## Searching crystals that contain hafnium for a target density

This search asks which of 9 crystals that contain hafnium has a density of 8.197 g/cm³ to within 0.200 g/cm³. Candidates are calculated one by one with PET-MAD-S 1.6, using UPET 0.3.1. The mean atomic mass is already known for every candidate and is listed below.

| candidate | structure | mean atomic mass (u) |
|---|---|---|
| HfSi2GeO8 | C2/m | 36.3 |
| ZrHf2TiN4 | Pmm2 | 69.0 |
| HfMoC | P3m1 | 95.5 |
| ZrHfTiRuN4 | P2/m | 59.3 |
| Ca3ZrHf2N6 | C2/m | 54.4 |
| HfNiSi2 | Pmma | 73.3 |
| HfTiS4 | Cmmm | 59.1 |
| HfTiV4H8 | I-4 | 31.3 |
| Zr2Hf2SeS7 | Cm | 70.2 |

In earlier results for crystals that contain hafnium, a higher mean atomic mass usually came with a higher density. The search makes use of this. The search begins with Zr2Hf2SeS7. Its calculated density is 4.886 g/cm³. This is too low, so we go to a crystal with a higher mean atomic mass: HfMoC, whose mean atomic mass is 95.5 u. It gives 11.398 g/cm³. Since the value is too high, we move to HfNiSi2, which has a lower mean atomic mass (73.3 u). The result is 8.286 g/cm³. This crystal is the one we were looking for.